Among 10 crystals that contain gallium, one with a band gap of 1.3 eV, within 0.1 eV, is wanted. The calculations are done with revPBE+D3(BJ) in VASP, candidate by candidate. Note the two steps: the structures were relaxed with PBE, and the properties were calculated afterwards with a different method. For every candidate, the mean atomic mass is already known. It is given in the following table.

\begin{tabular}{lr}
\hline
candidate & mean atomic mass (u) \\
\hline
AlGaCu2O4 (P-3m1) & 35.97 \\
Al2GaBN4 (Pm) & 23.82 \\
LuGaGe (Imma) & 105.77 \\
GaB2Sb3 (P3m1) & 76.10 \\
Al2GaSb3 (P3m1) & 81.49 \\
GaIn4As2P3 (I-4m2) & 77.18 \\
GaAlAs2 (R3m) & 61.64 \\
LuGaSb (Imma) & 122.15 \\
LuGaSn (Imma) & 121.13 \\
GaIn2SbAs2 (P3m1) & 95.16 \\
\hline
\end{tabular}

The choice of candidate is guided by earlier results for crystals that contain gallium, in which a higher mean atomic mass mostly came with a smaller band gap.

A first calculation for Al2GaSb3 gives 0.5 eV. Too low. The next choice is GaAlAs2, with a lower mean atomic mass of 61.64 u, and it yields 0.7 eV. That is too low. Moving to a lower mean atomic mass, we take AlGaCu2O4, whose mean atomic mass is 35.97 u. Its result is 1.2 eV. That is close enough to 1.3 eV, and the search among the crystals is complete.